Which of 11 crystals of four elements has an elastic constant C11 of 457.49 GPa, within 7.00 GPa? The elastic constant C11 is calculated for one candidate at a time, with PBEsol in VASP 6.6.1. For each candidate, the formation energy is already available from earlier calculations.

```json
[
  {"candidate": "Al2Ga2Sb3P (P-4m2)", "formation energy (eV/atom)": -0.13},
  {"candidate": "CdPb3Te2Se2 (R3m)", "formation energy (eV/atom)": -0.42},
  {"candidate": "Zr4CoIr3Sb4 (P-43m)", "formation energy (eV/atom)": -0.92},
  {"candidate": "AlCdPS (R3m)", "formation energy (eV/atom)": -0.61},
  {"candidate": "BaCaC2O6 (R-3m)", "formation energy (eV/atom)": -2.34},
  {"candidate": "CaPbC2O6 (R-3)", "formation energy (eV/atom)": -1.90},
  {"candidate": "KLiHgTe2 (I-4m2)", "formation energy (eV/atom)": -0.73},
  {"candidate": "Ga6Sb3As2P (P3m1)", "formation energy (eV/atom)": -0.18},
  {"candidate": "Na2TaNbO6 (Fm-3m)", "formation energy (eV/atom)": -2.65},
  {"candidate": "CdSnPbSe3 (P3m1)", "formation energy (eV/atom)": -0.48},
  {"candidate": "KTiCuN2 (P-4m2)", "formation energy (eV/atom)": -0.67}
]
```

Among crystals of four elements, a higher formation energy mostly goes with a lower elastic constant C11, according to earlier results. The search uses this to choose the next candidate. For CdPb3Te2Se2, the first candidate, the calculated elastic constant C11 is 77.77 GPa. The value falls short of the target, so the next choice is Na2TaNbO6, whose formation energy is lower at -2.65 eV/atom. Its result is 453.46 GPa. With this result, the search has found its crystal after two runs.